**Identifying a crystal of specified band gap among crystals of space group Imm2 that contain sulfur**

This search examines 12 crystals of space group Imm2 that contain sulfur for a band gap of 1.6 eV, with a tolerance of 0.1 eV. Each candidate is calculated individually with HSE06, using VASP. Structural relaxation was carried out beforehand with a different method, PBEsol.

As a basis for the selection, the table lists the previously known mean atomic mass of each candidate.

| candidate | mean atomic mass (u) |
|---|---|
| CsAgP2S6 | 50 |
| MgCd4Se4S | 82 |
| Cd2PbS3 | 88 |
| Zn2CdS3 | 57 |
| Zn5TeSeS3 | 63 |
| CsInP2S6 | 50 |
| Zn2BeS3 | 39 |
| Zn2HgS3 | 71 |
| SnPb2TeS2 | 121 |
| CsTlP2S6 | 59 |
| Mg3TeSeS | 52 |
| ZnCd2SeS2 | 72 |

The choice of candidates is guided by earlier results for crystals of space group Imm2 that contain sulfur, in which a higher mean atomic mass mostly accompanies a smaller band gap.

The first calculation, for Zn2BeS3, gives 4.1 eV. This is too high, so a crystal with a higher mean atomic mass is taken next. The choice is Cd2PbS3, with a mean atomic mass of 88 u, and it gives 2.5 eV. A linear estimate from the two latest results gives a mean atomic mass of approximately 116 u. Of the candidates not yet calculated, SnPb2TeS2 lies nearest at 121 u, and it yields 0.3 eV. The screening stops here without a result. Taken together, the computed values and the selection rule indicate a mean atomic mass between 88 u and 121 u for the wanted crystal, and none of the candidates still untried lies in that range. The value closest to the target of 1.6 eV was 2.5 eV, obtained for Cd2PbS3.